The question was at which strain along [11-20] under uniaxial stress the band gap of Si3N4 (P6_3/m) reached 4.86 eV, within 0.01 eV. We answered it with r2SCAN+D3(BJ) calculations in the unnamed code. Before these calculations, the structures were relaxed with r2SCAN. The answer had to come from runs at -2.25, -1.5, -0.75 and 0 %. Those were the only settings allowed.

We started at 0 %. The result was 4.99 eV.

The first run had used the setting at one end of the range. Its result was too high. Only settings on one side were left. The next was -1.5 %. It gave 4.91 eV.

From the last two runs, a straight line gave about -2.44 %. We took -2.25 %, the closest available. It gave 4.86 eV.

The run at -2.25 % gave 4.86 eV and met the target. We stopped after three runs.

The table below lists all runs in the order they were made.

| strain (%) | band gap (eV) |
|---|---|
| 0 | 4.99 |
| -1.5 | 4.91 |
| -2.25 | 4.86 |